We sought, among 10 crystals that contain lanthanum, a crystal with a density of states near the Fermi level of 0.32 states/eV per atom to within 0.04 states/eV per atom. Candidates were calculated one after another with WC using FLEUR MaX-R8.1. Structural relaxation had been carried out beforehand using PBE. For all candidates, the mean atomic mass is known in advance, as listed below.

```
candidate                   mean atomic mass (u)
LaFeTe3 (cubic perovskite)                115.51
Sr2LaIn (Heusler)                         107.24
LaZn (CsCl type)                          102.14
La2AlCo2As (P4mm)                          82.93
La2Pd3IrSi4 (P4mm)                         90.16
Li2LaAl (Heusler)                          44.94
LaNi2P2 (I4/mmm)                           63.65
LaNi2Ge2 (I4/mmm)                          80.31
La3GaBr3 (Pm-3m)                          103.74
LaNi2Sn2 (I4/mmm)                          98.74
```

Earlier results for crystals that contain lanthanum show that those with a higher mean atomic mass mostly have a higher density of states near the Fermi level. This trend was used to guide the choice among the candidates.

The first candidate, Sr2LaIn, gives a density of states near the Fermi level of 1.54 states/eV per atom. As the result exceeds the target, we turned to a crystal with a lower mean atomic mass, namely Li2LaAl (44.94 u), which yields 0.33 states/eV per atom. The result lies within the tolerance, and this crystal is therefore the one sought.